The runs below search for the biaxial strain in the (001) plane that gives SnPb2SeS2 (Imm2) an in-plane stress of -3.253 GPa, allowing 0.400 GPa either way. They were done with LDA in CP2K 2026.2. The settings covered by the runs are -3, -1.5, +1.5 and +3 %. No other settings can be checked with this data.

A first run is made at +1.5 %. It gives 1.708 GPa. The current value is too high, and more stretching needs more tensile stress. The search therefore moves to -1.5 %, which gives -1.888 GPa. Following a straight line through the two most recent runs, the target would be met at roughly -2.6 %. At -3 %, the nearest setting, the result is -4.015 GPa. The search stops here without a setting that fits. The neighbouring settings -3 % and -1.5 % give results on both sides of -3.253 GPa, but both are outside the tolerance. The closer of the two is -3 %, with -4.015 GPa. A straight line between them suggests about -2.5 % as the point where the target would be met.